Calculations with PBE, run in CP2K, are used to find the strain along [11-20] under uniaxial stress at which TaPb2BiO6 (R-3) has a volume per atom of 15.660 Å³ to within 0.008 Å³. The choice of setting is confined to -2, -1, 0, +1 and +2 %.

At 0 %, the first result is 15.615 Å³. The value so far is too low. Since stretching a crystal usually gives it more volume, the next setting is +2 %, which gives 15.713 Å³.

From the last two runs, a linear estimate places the target at roughly +0.9 %. The run at +1 %, the nearest setting, yields 15.660 Å³. That meets the target of 15.660 Å³ within the tolerance, and the search stops after three runs.